# A search for a wanted basal-plane phonon-limited resistivity at 300 K among crystals of space group P-6m2

The task is to find, among 13 crystals of space group P-6m2, a crystal with a basal-plane phonon-limited resistivity at 300 K of 22.2 μΩ cm. The tolerance is 2.0 μΩ cm. The calculations use r2SCAN in the unnamed plane-wave code, one candidate at a time.

The Fermi velocity of every candidate is known from earlier calculations. It is shown below.

\begin{tabular}{lr}
\hline
candidate & mean Fermi velocity (×10⁵ m/s) \\
\hline
ZrNbN2 & 4.3 \\
TaVN2 & 3.0 \\
Mo2SiP & 4.5 \\
HfTaN2 & 5.0 \\
Mo2BAs & 4.4 \\
Au3Pt & 9.7 \\
InAu2Sn & 10.9 \\
AlMoC2 & 8.0 \\
Mo2SbAs & 5.1 \\
Mo2SbP & 5.0 \\
BaAlGa & 3.3 \\
W2SiC & 5.1 \\
InCu2Sb & 10.2 \\
\hline
\end{tabular}

For crystals of space group P-6m2, earlier results link Fermi velocity and basal-plane phonon-limited resistivity at 300 K. When the Fermi velocity is higher, the basal-plane phonon-limited resistivity at 300 K is mostly lower. This guides the search.

The search begins with InAu2Sn, which gives 10.6 μΩ cm. The value is too low. We therefore choose a crystal with a lower Fermi velocity. That crystal is Au3Pt, with 9.7 ×10⁵ m/s. It gives 4.1 μΩ cm. The result for Au3Pt is further from the target than before. This runs against the rule of thumb. Other factors besides the Fermi velocity play a part. The search continues. Since the result is too low, the next candidate has a lower Fermi velocity. It is AlMoC2, whose Fermi velocity is 8.0 ×10⁵ m/s. The calculation gives 10.5 μΩ cm. This is below the target. A lower Fermi velocity should help. Mo2SbAs has a Fermi velocity of 5.1 ×10⁵ m/s, and its result is 22.9 μΩ cm. This is within the tolerance of the target. This crystal is the one we were looking for.